The goal is a mean nearest-neighbour distance of 2.4746 Å for Si7Sn3 (R3m), within 0.0010 Å. We change the biaxial strain in the (0001) plane and calculate the mean nearest-neighbour distance with MACE-MPA-0, using MACE 0.3.16. Only the settings -0.75, 0, +0.75 and +1.5 % can be used for the runs.

The search starts at +0.75 %, with a result of 2.4828 Å. The value so far is too high. Since stretching a crystal usually moves its atoms apart, we move to -0.75 %. It gives 2.4728 Å. Between -0.75 % and +0.75 % the target must be crossed. So the next run is at 0 %. This gives 2.4776 Å. The closest result is 2.4728 Å, from -0.75 %. It is still outside the tolerance. The target 2.4746 Å lies between the results for the neighbours -0.75 % and 0 %. A straight line between these results crosses the target at about -0.47 %.